For K4AgAuBi2 (C2/m), I searched for the biaxial strain in the (100) plane that gives a density of 5.37 g/cm³ within 0.01 g/cm³, using PBE+D3(BJ) in CP2K 2026.2. Only -1, -0.5, 0, +0.5 and +1 % can be run, and nothing in between.

A first run at 0 % yields 5.34 g/cm³. Current result: too low. Stretching a crystal usually lowers its density, so the correction points one way, and −1 % is the next run. It gives 5.41 g/cm³. Fitting a line through the last two results puts the target near −0.43 %. I ran the nearest setting, −0.5 %: 5.37 g/cm³. That is close enough to 5.37 g/cm³ to be within the tolerance, so no further runs are needed.